Identifying a crystal with a specified band gap among crystals of three elements

The band gap of 11 crystals of three elements is calculated one candidate after another with GLLB-SC in GPAW 26.7.0, until one is within 0.2 eV of 1.0 eV. Structural relaxation had been carried out beforehand with PBEsol. Known values of mean atomic mass for each candidate are given in the table.

| candidate | mean atomic mass (u) |
|---|---|
| Hg2TeSe (P2) | 151.94 |
| AlGa4As5 (I-4) | 68.05 |
| ZrPtSi (half-Heusler) | 104.80 |
| Cs2HgO2 (I4/mmm) | 99.68 |
| NaNbSe2 (P6_3/mmc) | 68.46 |
| AlGa3P4 (Amm2) | 45.01 |
| Zn2SeS (Pmc2_1) | 60.45 |
| Pb3Te2Se (C2/m) | 159.30 |
| Mg2SiO4 (spinel) | 20.10 |
| ScAlN2 (R-3m) | 24.99 |
| GeSn3Te4 (R3m) | 117.39 |

The choice was guided by earlier results for crystals of three elements, in which a higher mean atomic mass mostly comes with a smaller band gap.

The search begins with AlGa4As5, which gives 1.4 eV. The result is too high, so a crystal with a higher mean atomic mass is chosen next: Cs2HgO2, with 99.68 u. It gives 4.5 eV. Contrary to the rule of thumb, Cs2HgO2 gives a value further from the target, so mean atomic mass is not the only factor. Because the result is too high, Pb3Te2Se is calculated next, as its mean atomic mass of 159.30 u is higher. It gives 1.1 eV. With this result the search is complete: this crystal is the one required.